## FeCo3 (Pmm2): the biaxial strain in the (001) plane required for a prescribed maximum atomic spin moment

Calculations at the PBEsol level in GPAW were used to locate the biaxial strain in the (001) plane at which FeCo3 (Pmm2) attains a maximum atomic spin moment of 2.30 μB, to within 0.01 μB. Runs can be carried out only at -1, -0.5, 0, +0.5 and +1 %, with no intermediate settings.

At 0 %, the initial run returns 2.33 μB. With the value above the target and only one point available, we added a run at +0.5 %, which yields 2.35 μB.

The direction proved wrong, so we continued at -0.5 %, on the opposite side, where the result is 2.30 μB. After three runs, the setting -0.5 % yields 2.30 μB, which satisfies the target of 2.30 μB.